The aim is to find the biaxial strain in the (001) plane at which the volume per atom of Nb3Mo3C4 (P4mm) reaches 12.181 Å³, within 0.030 Å³. Calculations with r2SCAN in VASP 6.6.1 answer this. The search is restricted to -1.6, -0.8, 0, +0.8 and +1.6 %, since runs are possible at these settings alone.

The search begins at 0 %, which gives 12.303 Å³.

The last result was too high. The correction follows from the fact that stretching a crystal usually gives it more volume. The next run was made at -1.6 %. This gave 12.036 Å³.

Following a straight line through the two latest results, the target should lie near -0.73 %. The run is made at -0.8 % and yields 12.168 Å³.

The target was 12.181 Å³, and this result lies within the tolerance. The search therefore ends.

The table that follows records each run in the sequence in which it was performed.

```
strain (%)  volume per atom (Å³)
0                         12.303
-1.6                      12.036
-0.8                      12.168
```